Using VASP with r2SCAN, I determine which of 8 crystals that contain tantalum has an effective hole mass of 2.2 mₑ, to within 0.1 mₑ, by calculating one candidate after another. Earlier calculations give the following band gap for the candidates.

| candidate | structure | band gap (eV) |
|---|---|---|
| Y2TaNbO8 | C2 | 4.13 |
| KTaS3 | R3m | 0.78 |
| ScTaO4 | P-4m2 | 3.01 |
| TaCu3SeS3 | R3m | 2.00 |
| La5YTa2O14 | C2/m | 3.82 |
| TaNbAg2O6 | R3 | 2.26 |
| SrLi2Ta2O7 | I4/mmm | 2.66 |
| Li4TaNb3O12 | R3 | 3.97 |

For crystals that contain tantalum, earlier results show the band gap and the effective hole mass mostly rising together: a larger band gap, a larger effective hole mass. I choose the candidates with this in mind.

The first candidate is KTaS3, which gives 0.7 mₑ. The value is below the target. I move to La5YTa2O14, whose band gap is larger (3.82 eV), and obtain 2.2 mₑ. The result is close enough to 2.2 mₑ, so this crystal is my answer.